## A wanted transverse speed of sound among crystals of space group P4/mmm

Target: a transverse speed of sound of 3.242 km/s, tolerance 0.060 km/s, among 15 crystals of space group P4/mmm. The calculations use MACE-MPA-0 in MACE 0.3.16 and treat one candidate at a time.

The table gives the known mean atomic mass of each candidate.

| candidate | mean atomic mass (u) |
|---|---|
| CuMo | 79.75 |
| Li2PbAsN | 62.00 |
| Cd2SO | 68.22 |
| ZrHfPb2O6 | 78.01 |
| In2TeSe | 109.05 |
| HfTaSi2 | 103.90 |
| TiAlCo2 | 48.18 |
| TiCo2PdSi8 | 41.40 |
| Cr5Mo3 | 68.48 |
| Ba3Zr2SnO9 | 57.14 |
| ZrTaPC | 78.79 |
| BaTa2PbO6 | 80.24 |
| Rb2TaNbO6 | 54.08 |
| AlInNi2 | 64.80 |
| SrAl2PbO6 | 44.48 |

Earlier results for crystals of space group P4/mmm show a trend: as the mean atomic mass grows, the transverse speed of sound mostly falls. This trend steers the choice of the next candidate. The search begins with TiAlCo2, whose transverse speed of sound is 3.509 km/s. The value is too high. Next comes Ba3Zr2SnO9, with a higher mean atomic mass of 57.14 u, and it gives 3.650 km/s. The result for Ba3Zr2SnO9 moves away from the target, against the rule of thumb, so the mean atomic mass does not decide everything. Since the value is too high, we choose Cr5Mo3, whose mean atomic mass is higher at 68.48 u. Its result is 3.501 km/s. The linear estimate from the last two results is a mean atomic mass of about 88.19 u. The nearest remaining candidate is BaTa2PbO6, at 80.24 u, which gives 2.645 km/s. The result stays under the target. The next candidate, ZrTaPC, has a lower mean atomic mass (78.79 u) and gives 3.284 km/s. The value falls within the tolerance, which makes this the crystal the search looks for.